Sought is the biaxial strain in the (001) plane at which AlCoRu (Cmcm) has a volume per atom of 12.98 Å³, within 0.02 Å³. Calculations with SevenNet-0 in SevenNet 0.13.0 are used. Only 0, +1, +2 and +3 % are supported as settings for new runs.

The first run, at 0 %, gives 12.71 Å³.

It is known that stretching a crystal usually gives it more volume. With the current value too low, +2 % was therefore chosen next, and 12.99 Å³ was obtained.

With this, 12.98 Å³ is matched within the tolerance after two runs, and the search is closed.

Interpolation between the runs places exactly 12.98 Å³ at about +1.93 %.